## On the biaxial strain in the (0001) plane required for a given minimum direct gap of HfZnCdGeO6 (R3)

The task is to find the biaxial strain in the (0001) plane at which the minimum direct gap of HfZnCdGeO6 (R3) reaches 2.29 eV, within 0.01 eV. This is answered by calculations with PBE in GPAW 26.7.0. The settings for which runs can be made are limited to 0, +0.75, +1.5 and +2.25 %. Values between or beyond these cannot be calculated.

The initial calculation at 0 % yields 2.35 eV. The first run, at the extreme setting, gave a value that was too high, which leaves only one direction open. The run at +0.75 % comes next and yields 2.29 eV. This result is acceptable within the tolerance, which ends the search.